Among 10 crystals of space group Cm, we look for an effective hole mass of 1.444 mₑ. Anything within 0.050 mₑ will do. The effective hole mass comes from LDA calculations in GPAW 26.7.0, done for one candidate after another. Each candidate's band gap is known from earlier calculations. The table lists them.

```json
[
  {"candidate": "Ca2Mg3CdSb4", "band gap (eV)": 0.541},
  {"candidate": "TiZnTeO6", "band gap (eV)": 1.579},
  {"candidate": "InAlN2", "band gap (eV)": 1.375},
  {"candidate": "Na2In2SeS3", "band gap (eV)": 1.311},
  {"candidate": "Ge5Te4S", "band gap (eV)": 0.410},
  {"candidate": "W2Se3S", "band gap (eV)": 0.845},
  {"candidate": "Al3Ga4As7", "band gap (eV)": 1.059},
  {"candidate": "Zn4TeSe3", "band gap (eV)": 0.806},
  {"candidate": "ZrTi2GeO8", "band gap (eV)": 2.548},
  {"candidate": "B4PN3", "band gap (eV)": 0.968}
]
```

We can use a trend seen in crystals of space group Cm. Those with a larger band gap mostly have a larger effective hole mass. First up: InAlN2. We get an effective hole mass of 0.422 mₑ. With the result below the target, the search moved to ZrTi2GeO8, whose band gap is larger at 2.548 eV, and obtained 2.296 mₑ. Above the target, so the next candidate should have a smaller band gap. TiZnTeO6, at 1.579 eV, gives 1.454 mₑ. So this is the crystal that matches the target of 1.444 mₑ. The search ends.